Candidates among crystals of space group R3m that contain selenium for a specified elastic constant C33

The aim is to find, among 8 crystals of space group R3m that contain selenium, a crystal with an elastic constant C33 of 96.35 GPa, to within 2.00 GPa. Each candidate is calculated in turn with PBE in GPAW 26.7.0.

I start from the mean nearest-neighbour distances of the candidates, which earlier calculations provide:

<table>
<tr><th>candidate</th><th>mean nearest-neighbour distance (Å)</th></tr>
<tr><td>Na2Li2SeS</td><td>2.708</td></tr>
<tr><td>GeSnTeSe</td><td>2.867</td></tr>
<tr><td>Zn2TeSe</td><td>2.531</td></tr>
<tr><td>GeSe</td><td>2.673</td></tr>
<tr><td>ZnCdSeS</td><td>2.481</td></tr>
<tr><td>Na2Li2TeSe</td><td>2.845</td></tr>
<tr><td>MgZnSeS</td><td>2.450</td></tr>
<tr><td>MgHgTeSe</td><td>2.679</td></tr>
</table>

Within crystals of space group R3m that contain selenium, earlier results link a larger mean nearest-neighbour distance to a lower elastic constant C33 in most cases. I let this steer the search.

First, MgHgTeSe: 63.54 GPa. Since the value falls short, I move to a smaller mean nearest-neighbour distance and choose ZnCdSeS (2.481 Å). The result is 98.70 GPa. Drawing a straight line through the last two points, I expect the target at a mean nearest-neighbour distance of roughly 2.494 Å. I pick Zn2TeSe (2.531 Å) and get 94.99 GPa. This is the crystal I was looking for, so the search ends here.